## Searching among crystals that contain silicon for a prescribed band gap

The question here is which of 10 crystals that contain silicon has a band gap of 4.10 eV, within 0.20 eV. The band gap is calculated with WC in Quantum ESPRESSO 7.5, for one candidate at a time. It should be said that the structures were not relaxed in these calculations but had been relaxed beforehand with PBEsol.

The table below lists the mean atomic mass, already known, for each of the candidates.

```
candidate           mean atomic mass (u)
Hf3Si3N8 (P-6)                      52.3
SiGeO4 (P-42_1m)                    27.5
Ta3Co3SiGe2 (P-6)                   99.2
La2AuPdSi4 (Amm2)                   86.7
SiGe (zinc blende)                  50.4
ZrSi2O6 (C222)                      27.0
MgSiN2 (Pna2_1)                     20.1
TiPdSi2 (Pmn2_1)                    52.6
Si11Ge3 (Imm2)                      37.6
Ti3Co3SiGe2 (P-6)                   54.9
```

Earlier results for crystals that contain silicon show that those with a higher mean atomic mass mostly have a smaller band gap. This guides the choice among the candidates.

A first calculation, for Ta3Co3SiGe2, gives 0.00 eV. This is too low, so a crystal with a lower mean atomic mass comes next: SiGe, whose mean atomic mass is 50.4 u. It gives 0.47 eV. To raise the result, a crystal with a lower mean atomic mass is chosen, namely MgSiN2 at 20.1 u, and it yields 4.03 eV. The value lies within the tolerance, so this is the crystal the search was meant to find.